Searching over the biaxial strain in the (001) plane for a target volume per atom in Pt2NCl (P-4m2)

The task is to find the biaxial strain in the (001) plane at which Pt2NCl (P-4m2) has a volume per atom of 15.23 Å³, allowing a deviation of 0.02 Å³. To do so, we perform calculations with PBEsol in VASP. It should be kept in mind that runs are possible at -1.6, -0.8, 0, +0.8 and +1.6 % and at no other settings.

At 0 %, the calculated value is 15.02 Å³. Our result is too low, and we use what is known to decide the next step. As stretching a crystal usually gives it more volume, the appropriate setting is +1.6 %. With it we obtain 15.24 Å³. With this result the target is met within the tolerance. In total the search required two runs.